Which of the crystals that contain phosphorus has the Debye temperature I am after

I am searching 10 crystals that contain phosphorus for a Debye temperature of 191.97 K, within 4.00 K, calculating one candidate at a time with PET-OMat-S in UPET.

The mean nearest-neighbour distance for every candidate is known from previous runs. Here they are:

```
candidate,structure,mean nearest-neighbour distance (Å)
Ni2Sb2PCl,P2_1,2.387
Cr2W2PN3,P3m1,2.144
Al5Ga2InAs6P2,Pm,2.449
Ca2SnPCl3,P4/mmm,2.822
AlGa3In2P6,Pm,2.414
Ga4SbAs2P,Pm,2.471
Al2InAs2P,I-4m2,2.480
K4CdP2,R-3m,2.937
InBAsP,Ima2,2.212
Li4Mn4As3P,P4mm,2.473
```

From what I have seen before for crystals that contain phosphorus, the Debye temperature tends to fall as the mean nearest-neighbour distance rises. I pick candidates on that basis.

Starting with Ni2Sb2PCl, I get a Debye temperature of 279.86 K.

To bring the value down I chose Al2InAs2P, whose mean nearest-neighbour distance of 2.480 Å is larger. Its result is 339.30 K.

The rule of thumb fails for Al2InAs2P: the result moved away from the target. There is more to it than the mean nearest-neighbour distance. To bring the value down I chose Ca2SnPCl3, whose mean nearest-neighbour distance of 2.822 Å is larger. Its result is 276.98 K.

Too high. I moved to K4CdP2, whose mean nearest-neighbour distance is larger (2.937 Å), and got 191.46 K.

That matches 191.97 K within tolerance, so I have my crystal.